We search 11 crystals that contain selenium for a band gap of 3.83 eV, within 0.20 eV. Candidates are calculated one by one with TASK in GPAW. r2SCAN was used for the relaxation that preceded these calculations. We already have the mean atomic mass for all candidates. The table lists it.

```
candidate            structure  mean atomic mass (u)
Zn3CdSe4                  Pmm2                  78.1
Cd4Te3Se                 P-43m                 113.9
BaZrSe3       cubic perovskite                  93.1
CaSe                  P6_3/mmc                  59.5
Li2Ga2SeS3                  C2                  41.1
LiGaSeS             I2_12_12_1                  46.9
MnCdSe2                     Cm                  81.3
Zn2CdTeSe2                P3m1                  88.1
In4Cu2AsPSe4              C222                  84.0
GaAgHg2Se2S2              Fmm2                 100.1
Sn2Pb2TeSe3             P4/mmm                 127.0
```

Among crystals that contain selenium, those with a higher mean atomic mass mostly have a smaller band gap, according to earlier results. The search follows this.

We start with Sn2Pb2TeSe3, which gives 0.00 eV. That is too low. So we take a crystal with a lower mean atomic mass: CaSe, at 59.5 u. It gives 3.92 eV. That matches the target of 3.83 eV. The search ends here.